Locating a crystal of a given minimum direct gap among crystals that contain zinc

Among 12 crystals that contain zinc, we look for a minimum direct gap of 1.30 eV, within 0.10 eV, and run PBE in GPAW on one candidate at a time.

Previous calculations supply the mean nearest-neighbour distance for each candidate, listed here.

| candidate | mean nearest-neighbour distance (Å) |
|---|---|
| MgZn5Cd2Te8 (P3m1) | 2.71 |
| HfZnTl2S4 (C2/m) | 2.64 |
| Zn3PbTeSe2S (Pm) | 2.52 |
| Ba2ZnWO6 (Fm-3m) | 2.16 |
| NaZnP2HO7 (P-1) | 1.57 |
| HfZnCdGeO6 (R3) | 1.99 |
| MgZn3S4 (P-43m) | 2.38 |
| Zn3CdTe4 (Amm2) | 2.69 |
| CaZnF4 (I4_1/a) | 2.02 |
| Ba3Mg2ZnB3O9F3 (R3) | 1.76 |
| ZnCd2Se3 (I-4m2) | 2.59 |
| MgZnAl4O8 (F-43m) | 1.94 |

The search draws on earlier results for crystals that contain zinc, in which the minimum direct gap is mostly smaller where the mean nearest-neighbour distance is larger.

MgZnAl4O8 comes first and gives 4.32 eV. Too high. The next candidate, Zn3CdTe4, has a larger mean nearest-neighbour distance (2.69 Å) and yields 0.83 eV. A linear estimate from the last two results suggests a mean nearest-neighbour distance of about 2.59 Å. Among those left, ZnCd2Se3 is closest with 2.59 Å. Its result is 0.62 eV. With ZnCd2Se3, the value moves away from the target despite the rule of thumb. The mean nearest-neighbour distance is thus not the only factor, and we go on. Since the value lies below the target, we choose a smaller mean nearest-neighbour distance and calculate MgZn3S4 (2.38 Å), which gives 2.27 eV. From a linear estimate, the target lies at a mean nearest-neighbour distance of about 2.50 Å. Among the candidates left, Zn3PbTeSe2S is closest with 2.52 Å, giving 1.27 eV. The search therefore ends with this crystal after five runs.